Adjustment of pressure to obtain a given band gap in GaSb (wurtzite)

For GaSb (wurtzite), the pressure is sought at which the band gap equals 0.502 eV, with a tolerance of 0.007 eV. The values are obtained from calculations with r2SCAN in VASP. The calculations rest on crystal structures obtained beforehand by relaxation with PBEsol. Only the settings 0, 1, 2, 3 and 4 GPa are accessible to calculation.

An initial calculation at 0 GPa yields 0.420 eV. A result below the target at the outermost setting leaves only one direction open for the search. The calculation proceeds to 2 GPa, which gives 0.485 eV. Although the previous step moved toward the target, it fell short. The search continues further at 3 GPa, which yields 0.518 eV. The search ends without a setting that meets the tolerance. The target of 0.502 eV falls between the values obtained for 2 GPa and 3 GPa, two neighbouring settings, and the nearer result is that of 3 GPa, namely 0.518 eV. Interpolating linearly between them gives an estimate of about 2.5 GPa.